PBE calculations in Quantum ESPRESSO 7.5 are used to identify, among 10 crystals that contain cobalt, a crystal whose density equals 8.5 g/cm³ within 0.2 g/cm³. One candidate is calculated at a time.

The table below lists the previously known mean atomic mass of each candidate.

| candidate | mean atomic mass (u) |
|---|---|
| CoPtSi (P6_3/mmc) | 94 |
| LiCoPO4 (Pnma) | 23 |
| Al8Co4Ni2PtRh (I4/mmm) | 54 |
| V2MnCoP2 (R3m) | 46 |
| MnFeCo9Pt (P3m1) | 70 |
| Al2Co3Cu3 (R-3m) | 53 |
| LaCo2Ge2 (I4/mmm) | 80 |
| Mn2CoNi (Pmmm) | 57 |
| HfCo3P2 (P6/mmm) | 70 |
| Al3In3Co2Au2 (Pm) | 94 |

Among crystals that contain cobalt, a higher density has mostly been found together with a higher mean atomic mass in earlier work. The selection is guided accordingly.

LiCoPO4 is calculated first and gives 3.7 g/cm³. As the result is too low, HfCo3P2 is calculated next, its mean atomic mass of 70 u being higher. It yields 9.4 g/cm³. A straight line through the last two results places the target at a mean atomic mass of about 63 u. Of the remaining candidates, Mn2CoNi (57 u) lies closest and gives 8.4 g/cm³. With this value, the target of 8.5 g/cm³ is reached, and this crystal was taken as the answer after three runs.